Target: a surface energy of 1.511 J/m² for LiSiNO (Pca2_1), within 0.005 J/m². Setting varied: thickness of a film with (100) faces. Method: PBE in Quantum ESPRESSO 7.5. Keep in mind that the calculations are available at 5.2, 7.9, 10.5 and 13.1 Å and at no other settings.

A first calculation at 10.5 Å returns 1.521 J/m². Since the value is too high and one run says nothing about direction, we add a run at 13.1 Å, which yields 1.524 J/m². The last step went the wrong way, so the next run is at 7.9 Å, on the other side. It gives 1.509 J/m². This is acceptably close to the target of 1.511 J/m², so the search is complete.